Finding the pressure that gives KNbO3 (R3m) the wanted band gap

For KNbO3 (R3m), which pressure gives a band gap of 1.983 eV within 0.010 eV? Calculations with WC in Quantum ESPRESSO 7.5 answer this. We can run at 0, 2, 4 and 6 GPa and at no other setting.

We begin at 0 GPa and get 2.128 eV. Run one was made at an extreme setting and came out too high. That leaves settings on one side only. 4 GPa is next, with a result of 1.982 eV. The result is close enough to 1.983 eV. The search ends here, after two runs. Interpolated estimate for exactly 1.983 eV: about 3.97 GPa.